Goal: a volume per atom of 18.09 Å³ for Zr3O (R-3c), within 0.01 Å³, by choice of strain along [11-20] under uniaxial stress. The runs are done with r2SCAN+SOC in the unnamed plane-wave code. The choice of settings is limited to 0, +0.75, +1.5 and +2.25 %.

We start at 0 % and obtain 17.99 Å³.

The value so far is too low. Since stretching a crystal usually gives it more volume, the next run uses +1.5 %. It gives 18.09 Å³. The result lies within the tolerance, and the target of 18.09 Å³ is met after two runs.